**Work function of TiCoO3 (R-3) as a function of thickness of a film with (0001) faces**

Here the work function of TiCoO3 (R-3) should come out at 4.783 eV, within 0.006 eV. The unknown is the thickness of a film with (0001) faces. We search for it with PBEsol runs in Quantum ESPRESSO 7.5. Runs are only possible at 4.6, 9.2, 13.8 and 18.4 Å.

At 4.6 Å, the starting point, the value is 5.330 eV. The first setting was the outermost one available. Its value was too high. So the remaining choices all lie on one side. We try 9.2 Å next and obtain 4.780 eV. The result falls within the tolerance. No further runs are needed.